# Strain along [1-100] under uniaxial stress and the transverse strain of Li5NCl2 (R-3m)

Calculations with r2SCAN+D3(BJ)-ATM in the unnamed plane-wave code show at which strain along [1-100] under uniaxial stress the transverse strain of Li5NCl2 (R-3m) comes to -0.13 %, within 0.03 %. The available settings are -1.5, -0.75, +0.75 and +1.5 %. No others can be used.

We start at +1.5 %. The result is -0.30 %.

The value so far is too low. It is known that a crystal that is stretched in one direction usually shrinks across it. The next run therefore used +0.75 % and gave -0.15 %. This matches the target within the tolerance, so the search ends after two runs.